### Targeting a prescribed mean nearest-neighbour distance of MgTiO3 (R-3) via the thickness of a film with (0001) faces

We determine the thickness of a film with (0001) faces at which the mean nearest-neighbour distance of MgTiO3 (R-3) reaches 1.876 Å within 0.003 Å, using PBE calculations in the unnamed plane-wave code. Calculations are available only at the following settings: 4.7, 9.4, 14 and 18.7 Å.

At 9.4 Å, the initial calculation yields 1.862 Å.

The value falls short of the target, and the direction of change is not yet known. A run at 18.7 Å gives 1.886 Å.

The target lies between the results at 9.4 Å and 18.7 Å. The intermediate setting 14 Å gives 1.878 Å.

This agrees with the target within the tolerance. The search ends after three runs.